Screening crystals that contain silicon for a target band gap

The target was a band gap of 2.82 eV, within 0.10 eV. The candidates were 10 crystals that contain silicon. I calculated one at a time, with r2SCAN in VASP 6.6.1.

These are the mean nearest-neighbour distances from earlier calculations, one per candidate.

```
candidate            mean nearest-neighbour distance (Å)
Pt8SiGe3 (P-6m2)                                  2.5169
CoNiSi (P6_3/mmc)                                 2.2997
ZrSiGe2O8 (Cmmm)                                  1.8647
ZnCu2SiSe3S (P1)                                  2.2674
HfSi2SnO8 (Pm)                                    1.8564
LaSiO (R-3m)                                      2.4072
SiO2 (Pa-3)                                       1.8164
Ti2NiIrSi2 (Pmn2_1)                               2.4339
Si3Ge4Sn3 (R3m)                                   2.4920
Pd2SiSn (Pmn2_1)                                  2.5398
```

Earlier results for crystals that contain silicon show that those with a larger mean nearest-neighbour distance mostly have a smaller band gap. I used that to pick the next candidate. The first run was for Ti2NiIrSi2. It gave a band gap of 0.00 eV. That is too low, so I picked a crystal with a smaller mean nearest-neighbour distance: ZrSiGe2O8, at 1.8647 Å. It gave 2.82 eV. That matches 2.82 eV within the tolerance. This is the one. It took two runs.